Target: a volume per atom of 19.63 Å³ (within 0.01 Å³) for Pd2TeSe (P-6m2). The biaxial strain in the (11-20) plane is varied and each setting is calculated with PET-OMAD-S in UPET 0.3.1. The entries for this crystal cover -1, 0, +1 and +2 % and no other settings.

A first calculation at 0 % yields 19.54 Å³. The value so far is too low. Since stretching a crystal usually gives it more volume, the next run uses +2 %, which gives 19.70 Å³. A linear estimate through the last two points gives about +1.1 %, so the next run is at +1 %. It yields 19.63 Å³. This value is close enough to 19.63 Å³, so no further runs are needed. Total: three runs.